Which of these 9 crystals of space group I-4m2 that contain antimony reaches a maximum zone-centre phonon frequency without LO shift of 178.3 cm⁻¹, within 6.0 cm⁻¹? We find out by running PET-OMAD-S in UPET on one candidate after another. Earlier calculations give us the bulk modulus of every candidate, listed below.

```
candidate	bulk modulus (GPa)
In5BiSb4	43.08
In3SbP2	54.29
Al5BiSb4	49.53
In2BSb3	54.90
Ga5BiSb4	46.43
AlGa4Sb5	48.21
In5Sb3As2	45.82
Ga3Sb2As	52.85
Ga5SbAs2P2	65.47
```

We can use a trend from earlier results. For crystals of space group I-4m2 that contain antimony, the maximum zone-centre phonon frequency without LO shift is mostly higher where the bulk modulus is higher.

1. The first candidate is AlGa4Sb5, and its maximum zone-centre phonon frequency without LO shift comes out as 326.8 cm⁻¹.
2. Since the result is above the target, we pick In5BiSb4, with a lower bulk modulus of 43.08 GPa. Result: 177.0 cm⁻¹.

That is within the tolerance, so the search is over.